# Screening crystals that contain iridium for a target value of the density of states near the Fermi level

From 9 crystals that contain iridium, a crystal is to be identified whose density of states near the Fermi level is 0.394 states/eV per atom, within 0.020 states/eV per atom. The density of states near the Fermi level is obtained one candidate at a time from PBEsol calculations in FLEUR. Already known for all candidates is the mean atomic mass, listed in the table below.

| candidate | mean atomic mass (u) |
|---|---|
| CoNi2IrGe4 (Pm) | 82.4 |
| Li2GaIr (F-43m) | 69.0 |
| MnGa2Ir (P4/mmm) | 96.7 |
| Co2IrMo (P4/mmm) | 101.5 |
| CoNi2IrSi4 (Pm) | 60.1 |
| TiIr (Pmma) | 120.0 |
| PtIrSi2 (P4/mmm) | 110.9 |
| Co2NiCu4Ir (P4/mmm) | 77.9 |
| LiGa2Ir (Heusler) | 84.7 |

Earlier results for crystals that contain iridium show that those with a higher mean atomic mass mostly have a higher density of states near the Fermi level. This guides the choice of candidates. The search begins with CoNi2IrGe4. Its density of states near the Fermi level is calculated to be 0.322 states/eV per atom. To raise the result, the search moves to a higher mean atomic mass: LiGa2Ir, with 84.7 u, gives 0.394 states/eV per atom. This crystal is therefore the one sought, and the search ends.